The task is to determine the biaxial strain in the (001) plane that brings the volume per atom of SrNbO3 (cubic perovskite) to 13.52 Å³, allowing a deviation of 0.02 Å³. Each run is a PBE calculation in GPAW. Consider only -1, -0.5, 0, +0.5 and +1 %, since runs at any other setting are not possible here.

The run at −1 % returns 13.16 Å³. The current result is too low. It is known that stretching a crystal usually gives it more volume. The search therefore moves to 0 %, which gives 13.34 Å³. Drawing a straight line through the last two results puts the target near +1.00 %. The closest setting available is +1 %. It gives 13.53 Å³. Since this agrees with the target 13.52 Å³ within the tolerance, the search stops here.

All runs are tabulated below in the order performed.

```
strain (%)  volume per atom (Å³)
−1                         13.16
0                          13.34
1                          13.53
```